This search asks which biaxial strain in the (001) plane gives HfSi3O8 (P2) a minimum direct gap of 4.892 eV, within 0.020 eV. The calculations are done with PBE in VASP. Runs can be done at -1.5, -0.75, 0, +0.75 and +1.5 %, but not at any setting in between or beyond.

A first calculation at 0 % yields 4.759 eV. Since the result is too low and the direction is not yet known, we make a second run at +1.5 %. The result is 4.552 eV.

A linear estimate from the last two runs points to about -0.96 %. We use -0.75 %, the nearest setting we can run, and obtain 4.836 eV. Drawing a straight line through the last two points puts the target near -1.19 %, so we run at -1.5 %, the closest setting available, and get 4.891 eV. That is close enough to the target of 4.892 eV, so the search ends after four runs.